## Finding a chosen Debye temperature in one of the crystals that contain manganese

The task is to find a crystal with a Debye temperature of 637 K, within 20 K, among 13 crystals that contain manganese. Calculations run one by one with SevenNet-l3i5 in SevenNet. The following table gives the mean nearest-neighbour distance of each candidate. All values come from earlier calculations.

```
candidate,mean nearest-neighbour distance (Å)
Hf2MnCo (I4mm),2.7170
VMnO4 (Cmmm),1.9261
Ti2MnIr (P4/mmm),2.6449
MnNiP2 (P-3m1),2.3177
Hf2MnAs2 (Cm),2.5509
TiMnGa2 (Cmmm),2.6795
MnFe2NiB2 (Cmm2),2.1325
MnFePt6 (Fm-3m),2.7729
CaMnTe2 (C2/m),3.0258
MgMn2Te3 (P-3m1),2.9148
MnRu5Sn6 (C2/m),2.6551
MnFe2Co5Pd4 (Pmm2),2.5196
Mn3Ni7PdPt (Pmmm),2.5071
```

Known trend for crystals that contain manganese: as mean nearest-neighbour distance rises, Debye temperature mostly falls. The choice of candidates follows this.

Starting candidate: Hf2MnAs2, with 233 K. That is too low. Next comes a crystal with a smaller mean nearest-neighbour distance: VMnO4, at 1.9261 Å. It gives 628 K. This crystal fits. The search is complete after two runs.